The question was at which biaxial strain in the (0001) plane the effective hole mass of BiFeO3 (R3c) comes to 3.34 mₑ, within 0.04 mₑ. We answered it with PBEsol calculations in VASP 6.6.1. Calculations are available only at 0, +0.75, +1.5 and +2.25 %.

The initial run at 0 % resulted in 3.08 mₑ.
At the end of the range, the first run fell short of the target. This leaves only settings on one side as candidates. We therefore turn to +0.75 %. It gives 3.32 mₑ.
This meets the tolerance. In total, the search required two runs.